The target is a band gap of 2.360 eV, with a tolerance of 0.080 eV. We compute candidates from 12 crystals that contain selenium one after the other, using TASK in GPAW 26.7.0. The crystal structures stem from an earlier relaxation with PBE.

The candidates and their known mean atomic mass are:

| candidate | mean atomic mass (u) |
|---|---|
| ZnBeCd2Se4 (Pm) | 77 |
| CaHgSnSe3 (P-6) | 99 |
| Mg2Zn2TeSe2S (P-42_1m) | 62 |
| Zn2CdTeSe2 (P3m1) | 88 |
| Cd4TeSe2S (Pm) | 96 |
| CdPbSe2 (P3m1) | 119 |
| CdSnSe2 (P3m1) | 97 |
| ZnCdSe2 (P3m1) | 84 |
| Mg2Zn2TeSe2S (Fmm2) | 62 |
| Al4Te2SeS (Pm) | 59 |
| CaHgGeSe3 (P-6) | 92 |
| MgCdSe2 (P3m1) | 74 |

Among crystals that contain selenium, a higher mean atomic mass has mostly gone together with a smaller band gap in earlier results, and the search makes use of this.

For CaHgGeSe3, the first candidate, we obtain a band gap of 1.296 eV.

Too low. Next comes Mg2Zn2TeSe2S (P-42_1m), with a lower mean atomic mass of 62 u. We obtain 3.416 eV.

A straight line through the two latest results points to a mean atomic mass near 77 u. Of the candidates left, ZnBeCd2Se4 (77 u) fits best. It gives 2.371 eV.

That is within the tolerance, so the search has found its crystal.